# Screening point defects in crystals that contain bromine for a given defect formation energy

Target: a defect formation energy of 3.0 eV, within 0.1 eV. Candidates: 13 point defects in crystals that contain bromine. Method: PBE+D3(BJ) in the unnamed plane-wave code, one candidate per run.

The table lists the outward shift of the neighbours of every candidate, taken from earlier calculations.

```
candidate   crystal structure                                             defect  mean outward shift of neighbours (Å)
Sb4As3Br3                C2/m         As vacancy (6-fold site), cell of 39 atoms                                 -0.24
VBiP2Br2                   Pm                 Bi-on-V antisite, cell of 24 atoms                                  0.51
Bi2I5Br                    Cm   Br-on-I antisite (site 1 of 3), cell of 24 atoms                                 -0.02
BeBr2                    Ibam                       Br vacancy, cell of 29 atoms                                  0.01
HfBrN                    Pmmn                       Br vacancy, cell of 23 atoms                                  0.02
ZrHfBr8                    P2         Br vacancy (site 2 of 4), cell of 29 atoms                                  0.65
Ru2Br3Cl3                  Pm  Br-on-Cl antisite (site 5 of 6), cell of 32 atoms                                  0.00
TiBr3                     R-3                Ti-on-Br antisite, cell of 32 atoms                                 -0.13
CdBr2                    R-3m                       Cd vacancy, cell of 35 atoms                                  0.01
VBrCl                      Cm                Cl-on-Br antisite, cell of 36 atoms                                 -0.02
LiBiBr2Cl2               Cmmm                Br-on-Cl antisite, cell of 24 atoms                                  0.13
Nb2Br5Cl3                  Cm         Cl vacancy (site 2 of 3), cell of 29 atoms                                  0.30
Ta2Br5Cl3                  Cm         Br vacancy (site 2 of 3), cell of 29 atoms                                  0.46
```

The choice of the next candidate follows a trend from earlier results for point defects in crystals that contain bromine: where the outward shift of the neighbours is larger, the defect formation energy is mostly higher as well. First, the Br vacancy in Ta2Br5Cl3 is calculated. Result: 2.3 eV. The result falls short of the target. Next comes the Br vacancy in ZrHfBr8, whose outward shift of the neighbours is larger at 0.65 Å. Result: 2.9 eV. This crystal is the one sought, and the search stops after two runs.